**Choice of a crystal among crystals of space group I-4m2 by elastic constant C13**

Which of 9 crystals of space group I-4m2 has an elastic constant C13 of 129 GPa, within 4 GPa? The elastic constant C13 is calculated with PBE in the unnamed code, one candidate at a time. The table gives the volume per atom of the candidates, known from earlier calculations.

```
candidate  volume per atom (Å³)
AlGa4Sb5                   30.0
GePb3C2                    23.7
GeSn3C2                    20.3
Cd2HgSe2S                  28.7
GePb2                      36.9
HfTiSi2O8                  10.5
CsGaF4                     21.8
Hg3TeS2                    30.0
Al3As2P                    22.6
```

Earlier results for crystals of space group I-4m2 show that those with a larger volume per atom mostly have a lower elastic constant C13. This guides the choice among the candidates.

The search starts with Hg3TeS2, which gives 38 GPa. To raise the result, a crystal with a smaller volume per atom is taken: HfTiSi2O8 (10.5 Å³). Its result is 150 GPa. Since the value lies above the target, GeSn3C2 is chosen next for its larger volume per atom of 20.3 Å³. It yields 60 GPa. After three runs, no crystal has been found. The results and the guiding rule place the volume per atom of the wanted crystal between 10.5 Å³ and 20.3 Å³. None of the remaining candidates has a volume per atom in this interval. The nearest value, 150 GPa, belongs to HfTiSi2O8.